We want the pressure at which BiFeO3 (R3c) has a band gap of 2.39 eV, within 0.01 eV. The calculations for this are done with PBEsol+U in VASP. A different method, r2SCAN, was used earlier to relax the crystal structures. We can only run the calculations at the following settings: 0, 2, 4 and 8 GPa. Values in between are not available.

Our first run is at 0 GPa. It gives 2.44 eV.

Here is what we know so far: the first run used the end of the range, and its value is too high. The remaining settings all lie on one side of it. Trying 2 GPa next, we get 2.42 eV.

A linear estimate based on the last two runs points to about 5.0 GPa. At 4 GPa, the nearest available setting, the result is 2.40 eV.

We have hit the target of 2.39 eV closely enough, so no more runs are needed. In total the search took three runs.